Calculations in UPET with PET-OMAD-S give the density of one candidate at a time. The search covers 10 crystals that contain magnesium. The target is 4.09 g/cm³, within 0.08 g/cm³. We already have the mean atomic mass for all candidates:

| candidate | mean atomic mass (u) |
|---|---|
| MgScSe2I (I-4m2) | 70.82 |
| MgCdSe2 (I-42d) | 73.66 |
| Mg3PbS4 (Pm-3m) | 51.04 |
| Ca2Mg4Bi3As (P3m1) | 87.92 |
| BaMgGa3 (I-4m2) | 74.16 |
| Mg6GaSb (Pmm2) | 42.16 |
| MgZn2CdTe4 (Pm) | 97.23 |
| MgSc2S4 (spinel) | 34.64 |
| Mg5CdS6 (C2/m) | 35.52 |
| MgSiSb2 (I-42d) | 73.98 |

The choice is guided by earlier results. In crystals that contain magnesium, a higher mean atomic mass mostly comes with a higher density.

The first candidate is MgCdSe2. Its density comes out at 4.51 g/cm³.

The value is above the target. Next is MgScSe2I, with a lower mean atomic mass of 70.82 u. It gives 4.08 g/cm³.

The result matches 4.09 g/cm³ within the tolerance. The search among the crystals stops here.